## Crystals of the Cu3Au type: looking for a given elastic constant C44

Using r2SCAN+rVV10 in VASP 6.6.1, we calculate the elastic constant C44 of candidates from a set of 10 crystals of the Cu3Au type, one at a time, until one lies within 8 GPa of 252 GPa.

From earlier calculations we already know the volume per atom of every candidate. The values are collected here:

| candidate | volume per atom (Å³) |
|---|---|
| HfAg3 | 18.3 |
| TiNi3 | 11.3 |
| HfIr3 | 15.2 |
| NbIr3 | 14.9 |
| Ru3W | 14.1 |
| MnPt3 | 14.9 |
| ZrCd3 | 20.8 |
| GaNi3 | 11.0 |
| TaRu3 | 14.5 |
| ZrIn3 | 22.2 |

The choice is guided by what earlier results show for crystals of the Cu3Au type: where the volume per atom is larger, the elastic constant C44 is mostly lower.

1. First we calculate HfIr3 and get 229 GPa.
2. To bring the result up, we choose Ru3W, whose volume per atom of 14.1 Å³ is smaller. Its result is 251 GPa.

With this result, the crystal we were after has been found.